**Finding the strain along [0001] under uniaxial stress that gives Hf3Zn2Au (P-3m1) a chosen density**

At which strain along [0001] under uniaxial stress does the density of Hf3Zn2Au (P-3m1) reach 12.994 g/cm³, within 0.005 g/cm³? Calculations with PET-MAD-S 1.6 in UPET answer this. The choice is limited to 0, +1, +2 and +3 %, since runs are possible only there.

The search starts at 0 %, which gives 13.083 g/cm³. So far the result is too high, and stretching a crystal usually lowers its density. The search therefore continues with +1 %, giving 13.051 g/cm³. Through the last two results, a straight line meets the target at about +2.8 %, so the next run is at +3 %. It gives 12.992 g/cm³. That lies close enough to the target of 12.994 g/cm³, and the search stops here.

Below, each run appears in the order in which it was made.

| strain (%) | density (g/cm³) |
|---|---|
| 0 | 13.083 |
| 1 | 13.051 |
| 3 | 12.992 |